A maximum zone-centre phonon frequency without LO shift of 1008.56 cm⁻¹, within 1.00 cm⁻¹, is targeted for TiO2 (Fd-3m) by varying the biaxial strain in the (110) plane. All runs were made in Quantum ESPRESSO with PBEsol. The available settings are limited to -2.25, -1.5, -0.75 and 0 %.

The initial run was done at -2.25 % and yields 1011.23 cm⁻¹.

-1.5 % was taken next, giving 1004.47 cm⁻¹. This follows because the first run, made at an extreme setting, was too high, so only settings on one side were left. Neither -2.25 % nor -1.5 % gives a result within tolerance, although the target of 1008.56 cm⁻¹ lies between them and no setting exists in between. The nearer of the two is -2.25 %, at 1011.23 cm⁻¹. Interpolating linearly, the target would be reached at about -1.95 %.